Using PBE+D3(BJ) in GPAW 26.7.0, the band gap was calculated for one candidate at a time, to find which of 9 crystals of four elements reaches 2.983 eV, within 0.070 eV. Be aware that the structures were not relaxed with the same method. The relaxation was done earlier with PBEsol.

For each candidate the mean atomic mass is already known. It is listed here.

| candidate | structure | mean atomic mass (u) |
|---|---|---|
| MgZnGe2O6 | R3 | 33.09 |
| AlGa2In2As5 | P1 | 77.07 |
| Ba2AuSbS4 | Pmmm | 90.20 |
| NaSr2BrO6 | Fm-3m | 37.41 |
| Ga3SbAs3P | Pm | 73.33 |
| Ga2InSb2P | P3m1 | 88.13 |
| GaIn4Sb4P | Imm2 | 104.70 |
| Mg4Te2SeS | Pmm2 | 57.93 |
| Mg2Zn3CdO6 | Pmmm | 37.76 |

Among crystals of four elements, a higher mean atomic mass has mostly gone with a smaller band gap in earlier results, and the search uses this.

The search begins with Ga3SbAs3P, which gives 0.000 eV. That is too low, so a crystal with a lower mean atomic mass comes next: MgZnGe2O6, with a mean atomic mass of 33.09 u. It gives 3.023 eV. That settles it. This crystal is the one looked for, after two runs in total.